Searching germanium-doped crystals for a target change in volume per atom

Which of these 12 germanium-doped crystals comes to a change in volume per atom of 4.41 %, within 0.20 %? Each is calculated in turn with PBEsol using VASP 6.6.1.

For each candidate, the distance to the site's neighbours is already known from previous calculations:

```
candidate,crystal structure,defect,mean distance to neighbours (Å)
HfAlTlBi2,P-4m2,"Ge-doped, cell of 25 atoms",2.7311
GaHO2,Pmn2_1,"Ge-doped, cell of 32 atoms",2.0582
Al3Pt5,Pbam,"Ge-doped, cell of 32 atoms",2.7493
AlAs,wurtzite,"Ge-doped, cell of 36 atoms",2.5171
GaAlN2,Pmn2_1,"Ge-doped, cell of 32 atoms",1.9140
Ga6AsP5,P3m1,"Ge-doped, cell of 36 atoms",2.4031
Ru4AsP,P4mm,"Ge-doped, cell of 24 atoms",2.5786
In5As2P3,R3m,"Ge-doped, cell of 30 atoms",2.5796
ZnN2O6,Pa-3,"Ge-doped, cell of 36 atoms",1.6925
In4SbP3,P-43m,"Ge-doped, cell of 32 atoms",2.5647
ZnHgSiSe4,I-4,"Ge-doped, cell of 35 atoms",2.3910
Al4SbP3,R3m,"Ge-doped, cell of 32 atoms",2.4011
```

Previous work on germanium-doped crystals shows that their distances to the site's neighbours and changes in volume per atom mostly move in opposite directions, which guides the selection.

We begin with Ge-doped Al4SbP3. Its change in volume per atom comes out as 0.72 %. Since the value falls short of the target, Ge-doped GaAlN2 follows, with a smaller distance to the site's neighbours of 1.9140 Å. It yields 1.14 %. The result is below the target. We turn to Ge-doped ZnN2O6, whose distance to the site's neighbours is smaller at 1.6925 Å, and obtain 4.37 %. Its value matches the target of 4.41 % within the tolerance, so this is the crystal the search looked for.